## Which of the crystals of space group C2 has the wanted band gap

Among 10 crystals of space group C2, we look for a band gap of 2.99 eV with a tolerance of 0.20 eV. The band gap of each candidate is calculated with LAK in VASP, one at a time. Each candidate's mean nearest-neighbour distance is known from earlier calculations. The values are:

| candidate | mean nearest-neighbour distance (Å) |
|---|---|
| YAl2Ga2InN6 | 1.993 |
| Nb3WSi2 | 2.599 |
| In5As3N2 | 2.358 |
| TiSi2O6 | 1.640 |
| B3AsO6 | 1.412 |
| K2GePbO4 | 2.094 |
| B3BiO6 | 1.451 |
| B3SbO6 | 1.434 |
| Hf3WSi2 | 2.650 |
| Mg10GaTl | 3.070 |

Earlier results for crystals of space group C2 show that those with a larger mean nearest-neighbour distance mostly have a smaller band gap. This rule guides the choice of the next candidate.

The first candidate is Nb3WSi2. Its band gap comes out as 0.00 eV.

This is too low, so the next candidate should have a smaller mean nearest-neighbour distance. We take YAl2Ga2InN6, whose mean nearest-neighbour distance is 1.993 Å. It gives 2.09 eV.

Linear estimate from the last two results: mean nearest-neighbour distance about 1.732 Å. The nearest remaining candidate, TiSi2O6 at 1.640 Å, gives 4.80 eV.

No crystal was found. To see why the search stops, compare two facts. First, the results so far and the search rule require a mean nearest-neighbour distance between 1.640 Å and 1.993 Å. Second, none of the candidates not yet tried lies in that range. The result nearest to the range was 2.09 eV, for YAl2Ga2InN6.